Which of 12 crystals that contain bismuth has a formation energy of 0.416 eV/atom, within 0.100 eV/atom? This is found by calculations with PBEsol in VASP, one candidate at a time.

Values of mean nearest-neighbour distance from earlier calculations are available for all candidates. They are shown here.

| candidate | mean nearest-neighbour distance (Å) |
|---|---|
| MnCdBi2 (P4/nmm) | 2.996 |
| GaBiO3 (R-3c) | 2.053 |
| Ga2In2BiP3 (Cm) | 2.458 |
| ZnCd5Bi2P2 (Cmmm) | 2.586 |
| Bi3Sb5 (R3m) | 2.961 |
| Au4PbBi (F-43m) | 2.972 |
| ZnSn5BiAsP2 (Amm2) | 2.612 |
| Al12BiSb4AsP6 (Cm) | 2.441 |
| BaNaZrBiO6 (F-43m) | 2.244 |
| LaFe2BiO6 (P4/mmm) | 2.059 |
| Sr2AlBiO6 (P4/mmm) | 2.106 |
| ZnSiBi2 (P4/mmm) | 3.097 |

For crystals that contain bismuth, earlier results indicate that mean nearest-neighbour distance and formation energy mostly rise together. The candidates are chosen with this in mind.

For GaBiO3, taken first, a formation energy of −1.569 eV/atom is found.

Too low a value is found. Next comes Bi3Sb5, whose mean nearest-neighbour distance is larger, at 2.961 Å. The result is 0.001 eV/atom.

This is too low. So a crystal with a larger mean nearest-neighbour distance is taken next: ZnSiBi2, with 3.097 Å. It gives 0.354 eV/atom.

With this crystal, the search is complete after three runs.